Using PBEsol in VASP, runs on LaCuO2 (R-3m) are made at several values of pressure until the volume per atom comes to 16.563 Å³, within 0.100 Å³. The accessible settings are limited to 0, 4, 8 and 16 GPa, and the answer is therefore confined to these values.

The initial run at 0 GPa returned 17.688 Å³. Since the value so far is too high and pressure lowers the volume per atom, the search continued with 4 GPa. This run gave 17.099 Å³. The last two results, joined by a straight line, indicate roughly 7.6 GPa. At 8 GPa, the closest setting, the result was 16.597 Å³. The target is reached at 8 GPa, with 16.597 Å³, after three runs.